# Finding a crystal with the wanted band gap among crystals that contain boron

We have 10 crystals that contain boron and want the one whose band gap is 4.119 eV, give or take 0.200 eV. Using PBE+D3(BJ) in Quantum ESPRESSO 7.5, we compute the band gap candidate by candidate. The crystal structures had been relaxed beforehand, using PBE. The mean atomic mass is already known for every candidate, as listed below.

```
candidate        mean atomic mass (u)
Li4B2O5 (C2/c)                  11.76
GaBP2 (R3m)                     35.62
InBSbP (R3m)                    69.59
GaB5P6 (Cm)                     25.80
LiBO2 (I-42d)                   12.44
AlInB4N6 (Cm)                   22.42
AlB2N3 (I-4m2)                  15.10
AlBP2 (R3m)                     24.93
Na2Li2B2O5 (P1)                 14.68
Al2BN3 (Immm)                   17.80
```

Among crystals that contain boron, a higher mean atomic mass mostly goes with a smaller band gap, according to earlier results. That helps us pick the next candidate.

1. The first candidate, GaBP2, comes out at 0.491 eV.
2. Below the target, so we choose Li4B2O5, whose mean atomic mass of 11.76 u is lower, and obtain 4.955 eV.
3. A straight line through the last two results puts the target at a mean atomic mass of about 16.23 u. Of those left, AlB2N3 comes nearest (15.10 u), and it gives 3.212 eV.
4. The value is too low. Going to a lower mean atomic mass, the next candidate is LiBO2 at 12.44 u, giving 7.340 eV.
5. The value is too high. Going to a higher mean atomic mass, the next candidate is Na2Li2B2O5 at 14.68 u, giving 4.086 eV.

Close enough to 4.119 eV. This crystal is the one we were after.